The aim is to find the biaxial strain in the (0001) plane at which MoP (WC type) has a volume per atom of 14.739 Å³ (tolerance 0.040 Å³). Calculations were run with PBE in Quantum ESPRESSO. The available settings are limited to -2, -1, 0, +1 and +2 %.

Run 1 is at 0 % and gives 14.543 Å³. The current value is too low, and stretching a crystal usually gives it more volume. The search therefore continued with +1 %, which produced 14.748 Å³. As this is close enough to the target of 14.739 Å³, no further runs were needed.